## Which biaxial strain in its plane gives TaPtSeS3 (single layer) the wanted film height

The question here is which biaxial strain in its plane brings the film height of TaPtSeS3 (single layer) to 3.281 Å, within 0.008 Å. I ran PBEsol in GPAW to find it. The available runs cover -2, -1, 0, +1 and +2 % and nothing in between.

At −2 % the result is 3.317 Å. My first run used a setting at one end of the available range, and the value came out too high. That left only the settings on one side. I ran 0 % next, and it gave 3.240 Å. The linear estimate from the last two points is −1.1 %. I take −1 % as the nearest available setting. It gives 3.280 Å. This lies close enough to the target of 3.281 Å, and I stopped after three runs.

I list the runs below in the same order as I carried them out.

```
strain (%)	height (Å)
-2	3.317
0	3.240
-1	3.280
```